Here the task is to find the shear strain between [001] and [110] that brings the minimum direct gap of BaTiO3 (cubic perovskite) to 3.190 eV, with a tolerance of 0.010 eV. The runs are done with HSE06 in VASP 6.6.1. I should add that the structures themselves were relaxed earlier with r2SCAN, not with the method used for these values. The runs I have available cover 0, +1.8, +3.6 and +5.4 % and nothing in between.

My first calculation is at 0 %. It gives 3.278 eV. My first run used a setting at one end of the range, and the value came out too high. That leaves settings on one side only, so I try +3.6 % next, which gives 3.087 eV. A linear estimate based on the last two runs points to about +1.7 %. At +1.8 %, the nearest available setting, the result is 3.185 eV. This is close enough to the target of 3.190 eV, and the search ends after three runs.